At which pressure does the lattice parameter a of AlB3P2N2 (R3m) reach 3.0478 Å, within 0.0020 Å? We answer this with PBE calculations in CP2K 2026.2. We can only run the calculations at 0, 3, 6 and 9 GPa.

We start at 0 GPa and get 3.0639 Å.

So far the result is too high. We know that pressure usually shortens the lattice parameters, so the next run uses 3 GPa. It gives 3.0475 Å.

This is within the tolerance, so the search ends here.

Interpolation between the runs puts the exact value of 3.0478 Å at roughly 2.95 GPa.